Which of 11 crystals of space group P3m1 has a maximum zone-centre phonon frequency without LO shift of 124.04 cm⁻¹, within 20.00 cm⁻¹? The maximum zone-centre phonon frequency without LO shift is calculated for one candidate at a time, with AM05 in SIESTA 5.4.2. All candidates have a known mean atomic mass. The table gives these values.

```
candidate  mean atomic mass (u)
Zn2HgS3                    71.3
MgSiSb2                    74.0
WMoN2                      77.0
MgSiAs2                    50.6
CdZnS2                     60.5
Pb2TeSe                   155.2
CuAgCl2                    60.6
Li3LaAsP                   44.3
GaBN2                      27.1
MgSiP2                     28.6
Zn6Se5S                    68.3
```

For crystals of space group P3m1, earlier results link the mean atomic mass and the maximum zone-centre phonon frequency without LO shift. A higher mean atomic mass mostly means a lower maximum zone-centre phonon frequency without LO shift. The choice of candidates follows this rule.

1. The search begins with CuAgCl2. Its maximum zone-centre phonon frequency without LO shift is 247.91 cm⁻¹.
2. Too high. A crystal with a higher mean atomic mass is next. WMoN2 has 77.0 u and gives 754.60 cm⁻¹.
3. This goes against the rule of thumb. WMoN2 moved the result away from the target, so other factors besides the mean atomic mass matter. The search continues. Since the value is too high, we move to a higher mean atomic mass. The candidate is Pb2TeSe (155.2 u), which gives 120.49 cm⁻¹.

The value fits the target within the tolerance. The search ends after three runs.